Calculations with PBEsol in Quantum ESPRESSO were used to determine the pressure at which Al5GaAs3P3 (P3m1) attains a minimum direct gap of 1.45 eV, within 0.01 eV. Only the settings 0, 1, 2 and 4 GPa are accessible in the present set of runs.

Our initial setting of 1 GPa gives 1.51 eV. A second run at 0 GPa, made because the first value was too high and the direction not yet known, yields 1.45 eV. No further settings were tried, as this value falls within the tolerance. The search thus required two runs.